## Finding the biaxial strain in the (001) plane at which AlIn2BN4 (I-4) reaches a set density

The task is to find the biaxial strain in the (001) plane at which AlIn2BN4 (I-4) has a density of 5.98 g/cm³, within 0.01 g/cm³. The runs use r2SCAN in the unnamed plane-wave code. Results can be obtained for -2, -1, 0, +1 and +2 %, and for no other settings.

Starting at 0 %, the result is 6.02 g/cm³. Here the value is too high. It is known that stretching a crystal usually lowers its density, so +1 % is chosen next. The run gives 5.98 g/cm³. Here the result meets the target of 5.98 g/cm³ within the tolerance, and the search is finished.